**The band gap of ScGaIn2O6 (R3) as a function of biaxial strain in the (0001) plane**

The aim was to find the biaxial strain in the (0001) plane at which the band gap of ScGaIn2O6 (R3) came to 2.361 eV, within 0.020 eV. The runs used PBE in Quantum ESPRESSO. Only a fixed set of settings was available for the simulations: -1.2, 0, +1.2 and +2.4 %.

The search began at 0 %, which gave 2.271 eV. That was too low, and a single run could not show which way to go, so a second run followed at -1.2 %. It gave 2.368 eV. That was close enough to 2.361 eV, and the search ended after two runs.